# The band gap of crystals of space group Cm: selection of a crystal with the wanted value

Which of 16 crystals of space group Cm has a band gap of 1.924 eV, within 0.100 eV? Candidates are calculated one after another with PBE in CP2K. For each candidate, the volume per atom from previous calculations is shown in the table below.

```json
[
  {"candidate": "TiSiSN2", "volume per atom (Å³)": 14.59},
  {"candidate": "HfCd2SiO6", "volume per atom (Å³)": 11.43},
  {"candidate": "B4PN3", "volume per atom (Å³)": 7.40},
  {"candidate": "Ru3Te5Se", "volume per atom (Å³)": 24.10},
  {"candidate": "Lu3AlO6", "volume per atom (Å³)": 14.00},
  {"candidate": "TaNb2Bi3", "volume per atom (Å³)": 23.66},
  {"candidate": "Al2Ga2AsN3", "volume per atom (Å³)": 14.04},
  {"candidate": "Al2InBN4", "volume per atom (Å³)": 10.64},
  {"candidate": "Sn7C", "volume per atom (Å³)": 31.19},
  {"candidate": "Ge3TeSeS", "volume per atom (Å³)": 24.85},
  {"candidate": "Si4GeC3", "volume per atom (Å³)": 12.84},
  {"candidate": "NaLi3Ge8N12", "volume per atom (Å³)": 11.81},
  {"candidate": "Si2SnPbAs2P2", "volume per atom (Å³)": 20.53},
  {"candidate": "Si4Ge5Sn", "volume per atom (Å³)": 23.51},
  {"candidate": "Hf5PCN3", "volume per atom (Å³)": 12.97},
  {"candidate": "AlBN2", "volume per atom (Å³)": 8.82}
]
```

Earlier results for crystals of space group Cm show that those with a larger volume per atom mostly have a smaller band gap. This is used to guide the choice of candidates.

The search starts with TaNb2Bi3, for which 0.000 eV is obtained.

Too low. A smaller volume per atom is chosen next, that of HfCd2SiO6 (11.43 Å³), which yields 1.865 eV.

The crystal sought is thus identified after two runs.